**Finding the right strain along [010] under uniaxial stress for the uniaxial stress of TaNb2VO10 (Pm)**

For TaNb2VO10 (Pm), we want a uniaxial stress of −4.8 GPa (within 0.5 GPa) and ask which strain along [010] under uniaxial stress gives it. Calculations with r2SCAN in VASP 6.6.1 were used to find out. The calculations could be done at -2, -1, +1 and +2 % only.

We started at +2 % and got 4.5 GPa. Our current value is too high. From physics we expect that more stretching needs more tensile stress. Following that, we chose −1 %, and it gave −2.3 GPa. Following a straight line through the two latest points, the target should be at roughly −2.1 %. At −2 %, the closest setting available, we get −4.6 GPa. This meets the target of −4.8 GPa within the tolerance, which ends the search.